The task is to find the strain along [110] under uniaxial stress at which the minimum direct gap of PbTiO3 (P4mm) reaches 2.23 eV, within 0.02 eV. This is answered by calculations with HLE16 in VASP 6.6.1. Prior to the calculations, each crystal structure had been relaxed with r2SCAN. The settings for which runs can be made are limited to -0.75, 0, +0.75 and +1.5 %. Values between or beyond these cannot be calculated.

The initial calculation at -0.75 % yields 2.61 eV. The first run, at the extreme setting, gave a value that was too high, which leaves only one direction open. The run at +0.75 % comes next and yields 2.35 eV. Taking the last two runs and assuming a straight line, the target is expected near +1.44 %. The nearest possible setting is +1.5 %, and it gives 2.23 eV. This is within the tolerance, and the search ends here.